We ask at which biaxial strain in the (010) plane the density of FeCoB2 (P2_1/m) reaches 7.03 g/cm³, within 0.01 g/cm³. We answer this with PET-OMat-S calculations in UPET 0.3.1. Calculations are available only at -1.2, 0, +1.2 and +2.4 %.

Our first run uses 0 % and returns 7.18 g/cm³. The result to date is too high. The next step follows from the fact that stretching a crystal usually lowers its density. Setting +1.2 % gives 7.11 g/cm³. A straight line through the last two runs reaches the target near +2.6 %. The nearest available setting is +2.4 %. It gives 7.03 g/cm³. At +2.4 %, we obtain 7.03 g/cm³. This satisfies the target of 7.03 g/cm³.